We wanted to find the pressure at which the Drude plasma energy of TiN (rock salt) came to 7.529 eV, within 0.006 eV, and answered this with RPBE calculations in VASP. Only 0, 1.5, 3 and 4.5 GPa were open to calculation, so the answer had to be chosen from among these values.

We began at 0 GPa and obtained 7.488 eV. With the first run at the end of the available range and its result too low, every remaining candidate lay on one side. We took 3 GPa next and obtained 7.562 eV. A straight line through the last two runs reached the target at about 1.7 GPa. The nearest available setting was 1.5 GPa, which gave 7.530 eV. The result was close enough to 7.529 eV, within the tolerance, and the search stopped here.

All runs from this exercise are collected in the following table in the order in which they were made.

```
pressure (GPa)  Drude plasma energy (eV)
0                                  7.488
3                                  7.562
1.5                                7.530
```